# Screening crystals that contain gallium by band gap

Which of 11 crystals that contain gallium has a band gap of 0.30 eV, within 0.06 eV? We calculate the band gap with PBEsol in VASP, one candidate at a time. For each candidate we already have the volume per atom from previous calculations:

```
candidate   structure  volume per atom (Å³)
GaInN2           P3m1                  13.4
GaO          P6_3/mmc                  13.1
Ga2InAs3       Cmc2_1                  24.4
GaAlN2          P-4m2                  10.9
Ga15InAs16      I-43m                  23.0
GaN          P6_3/mmc                  11.2
Ga3InN4            Cm                  12.3
Ga3Au10Sn3         P1                  19.1
Ga8Sb5As3         R3m                  26.3
GaIn7As8        F-43m                  27.5
Ga3InP4         P-43m                  21.4
```

The choice of candidate is guided by earlier results for crystals that contain gallium, in which a larger volume per atom mostly came with a smaller band gap.

The search starts with Ga8Sb5As3, which gives 0.00 eV. The value lies below the target. We therefore choose a crystal with a smaller volume per atom, namely Ga2InAs3 (24.4 Å³), which gives 0.16 eV. From a linear estimate, a volume per atom of about 22.7 Å³ should hit the target. Of the remaining crystals, Ga15InAs16 is closest at 23.0 Å³, and its result is 0.34 eV. That is close enough to 0.30 eV, and the search among the crystals is complete.